The question is which pressure gives SrTi2SnSe6 (P4/mmm) a lattice parameter c of 9.75 Å, to within 0.01 Å, and it is answered by PBE calculations in GPAW. Here the available settings are 0, 1.5, 3, 4.5 and 6 GPa, and results exist for no others.

A first calculation at 4.5 GPa yields 9.80 Å.

We know that pressure usually shortens the lattice parameters. With the value so far too high, this tells us to continue with 6 GPa, and that run yields 9.75 Å.

With this result inside the tolerance, the search is finished.